**Selection from films that contain vanadium by density of states near the Fermi level**

The aim is to identify, among 11 films that contain vanadium, one with a density of states near the Fermi level of 0.226 states/eV per atom (within 0.040 states/eV per atom), calculating candidates one after another with PBE in Quantum ESPRESSO.

For reference, the table below lists the mean nearest-neighbour distance of all candidates, taken from earlier calculations.

| candidate | crystal structure | film | mean nearest-neighbour distance (Å) |
|---|---|---|---|
| TaNbV3(110) | – | 8 Å, Nb at the surface | 2.5265 |
| VWN2(11-20) | P-6m2 | 7.1 Å | 2.0444 |
| TiVC2(11-20) | R-3m | 7.5 Å | 2.0249 |
| VNiPt(010) | Imm2 | 9.1 Å | 2.5267 |
| VMoGe4(010) | P2_1/m | 6.9 Å | 2.5508 |
| Nb3VN4(11-20) | P-6m2 | 5.8 Å | 2.0560 |
| VMnO4(100) | Cmmm | 9.5 Å | 1.8496 |
| V3Mn2O10(001) | – | 7 Å, Mn at the surface | 1.8527 |
| Ta2VC3(001) | Immm | 4.7 Å | 2.1373 |
| VC(001) | rock salt | 4.2 Å | 2.0013 |
| YVSi2(110) | Pmc2_1 | 9.2 Å | 2.5213 |

Among films that contain vanadium, a larger mean nearest-neighbour distance has mostly gone with a higher density of states near the Fermi level in earlier results, and the choice of candidates follows this trend.

1. The search opens with VNiPt(010), whose density of states near the Fermi level comes out at 1.321 states/eV per atom.
2. As the value is above the target, VMnO4(100) is chosen next for its smaller mean nearest-neighbour distance of 1.8496 Å, and it gives 0.208 states/eV per atom.

This matches 0.226 states/eV per atom within the tolerance, and the search ends with this crystal.